Search for ZrTi9Ge6 (Amm2): at what biaxial strain in the (010) plane is the density equal to 5.85 g/cm³, within 0.01 g/cm³? Each run is a PBE calculation in CP2K. Runs are available only at -1.6, -0.8, 0, +0.8 and +1.6 %.

First run: 0 %, giving 5.98 g/cm³. Current value: too high. It is known that stretching a crystal usually lowers its density. That points to +0.8 %, which gives 5.91 g/cm³. A straight line through the last two runs reaches the target at about +1.49 %. The nearest setting available is +1.6 %. It gives 5.85 g/cm³. This is within the tolerance. The search ends.